I looked for the shear strain between [100] and [010] that brings the mean nearest-neighbour distance of Zr4Hf4C3N5 (Cm) to 2.2264 Å, within 0.0020 Å, using vdW-DF-C09 in SIESTA and trying one setting after another. The settings open to us are 0, +1.8, +3.6 and +5.4 %, and no other values can be run.

My starting point was 0 %, and the result there was 2.2723 Å. Since the starting run sat at the extreme end of the range and its result was already too high, the search could only move the other way. I tried +3.6 % next and got 2.2441 Å.

From a linear estimate based on the last two runs, the target should lie near +5.9 %, so I went to the nearest available setting, +5.4 %, and got 2.2264 Å. Since this lies within the tolerance, the search was complete after three runs.